For MgO (rock salt), the pressure is changed until the volume per atom comes to 9.09 Å³, within 0.02 Å³. Method: r2SCAN. Program: VASP. Runs are available only at 0, 1.5, 3 and 6 GPa.

The search starts at 0 GPa. The result is 9.23 Å³. So far the value is too high. The search moves to 3 GPa because pressure lowers the volume per atom. Result: 9.08 Å³. This is within the tolerance. The search ends. An interpolation between the runs puts exactly 9.09 Å³ at about 2.80 GPa.